Screening films that contain aluminium by electron affinity

The question is which of the 9 films that contain aluminium reaches an electron affinity of 3.33 eV within 0.07 eV. Each candidate gets its own calculation with HSE06 in VASP 6.6.1. The structures were relaxed with r2SCAN before these calculations.

The band gap of each candidate is known from earlier calculations. The table lists it.

| candidate | crystal structure | film | band gap (eV) |
|---|---|---|---|
| Al4Sb2AsP(010) | Cm | 4.1 Å | 2.52 |
| AlBN2(010) | Pmc2_1 | 10.1 Å | 3.32 |
| AlTlAsP(11-20) | P3m1 | 10.3 Å | 1.16 |
| ScAlN2(11-20) | R3m | 6.6 Å | 2.96 |
| Al2GaSb3(11-20) | P3m1 | 6.5 Å | 0.64 |
| Al3InN4(010) | Cm | 6.4 Å | 2.90 |
| AlInP2(100) | Pmn2_1 | 8.0 Å | 2.67 |
| AlGa4Sb5(100) | Imm2 | 6.5 Å | 0.60 |
| Al3BiSbAs(11-20) | P3m1 | 4.3 Å | 2.15 |

Earlier results on films that contain aluminium give a trend. Where the band gap is larger, the electron affinity is mostly smaller. The choice of candidate follows it.

The first candidate is Al2GaSb3(11-20). Its electron affinity comes out at 4.62 eV.

The value is too high. So the next pick is Al4Sb2AsP(010), whose band gap is larger, at 2.52 eV. It gives 3.44 eV.

The linear estimate from the last two results is a band gap of about 2.70 eV. Among the remaining candidates, AlInP2(100) is nearest, with 2.67 eV. The result is 3.42 eV.

Since this exceeds the target, the search moves to a larger band gap. Al3InN4(010) has 2.90 eV and gives 3.36 eV.

This crystal meets the target of 3.33 eV. The search stops here.